The question was at which biaxial strain in the (111) plane Sc2Ge2O7 (Fd-3m) would have a strain normal to the plane of -1.4 %, to within 0.2 %. Calculations with rigid-ion Morse in LAMMPS 22 Jul 2025 were used to answer it. The only settings at which runs could be carried out were -1.6, -0.8, +0.8 and +1.6 %.

At +0.8 %, the first calculation gave -0.9 %.

At this point the value was too high. From physics, a crystal that is stretched in a plane usually gets thinner across it. Following this, +1.6 % was run next and gave -1.7 %.

Although the target of -1.4 % fell between the results of +0.8 % and +1.6 %, neither of these neighbouring settings came within the tolerance, so the search found no setting. The nearest result was -1.7 %, obtained with +1.6 %. Linear interpolation placed the target at roughly +1.30 %.